**Matching a required minimum direct gap among crystals of three elements**

Of 12 crystals of three elements, one is sought whose minimum direct gap comes to 1.36 eV, within 0.10 eV. Each candidate is calculated in turn with rev-vdW-DF2 in VASP.

The mean nearest-neighbour distance of each candidate is known from earlier calculations and is listed below.

```
candidate	mean nearest-neighbour distance (Å)
WMo3S8 (P-6m2)	2.411
B2SeC (R3m)	1.743
CaGeCl4 (P4/nmm)	2.636
ScHO2 (Cmc2_1)	1.544
P2Te2S (R-3m)	2.660
CaSb2O6 (P-31m)	2.058
GeSn5O6 (P4mm)	2.210
GaB2N3 (Cmcm)	1.508
ZnSnTe2 (R3m)	2.727
SnPbI4 (C2/m)	3.212
Mo2SeS3 (C2/m)	2.429
WBr2O2 (Pmma)	2.086
```

The search is guided by a trend seen in earlier results for crystals of three elements: where the mean nearest-neighbour distance is larger, the minimum direct gap is mostly smaller.

The calculation for ZnSnTe2 comes first and yields 0.59 eV. The result is too low. A crystal with a smaller mean nearest-neighbour distance follows, WMo3S8 at 2.411 Å, and gives 1.54 eV. A linear estimate from the last two results points to a mean nearest-neighbour distance of about 2.471 Å. The closest remaining candidate is Mo2SeS3, at 2.429 Å, which gives 1.41 eV. The result lies within the tolerance, so this crystal is the one sought. The search took three runs.